Which value of the strain along [0001] under uniaxial stress gives ZnS (R3m) the required mean nearest-neighbour distance

Let us find the strain along [0001] under uniaxial stress at which ZnS (R3m) reaches a mean nearest-neighbour distance of 2.3413 Å, to within 0.0001 Å. We try settings one at a time, calculating each with LAMMPS 22 Jul 2025 at the Stillinger-Weber level. For this exercise, a calculation can be done at -1, -0.5, 0, +0.5 and +1 %, but not in between or beyond these values.

We start at -1 %. The result is 2.3327 Å. The current value is too low, and stretching a crystal usually moves its atoms apart. Both together point to 0 % as the next setting. Running it gives 2.3407 Å. Still short of the target after a step in the right direction. We try +0.5 %, further on, and get 2.3410 Å. A linear estimate from the last two runs puts the target at roughly +1.00 %. The nearest setting we can use is +1 %, which gives 2.3413 Å. That is close enough to the target of 2.3413 Å, and we can stop.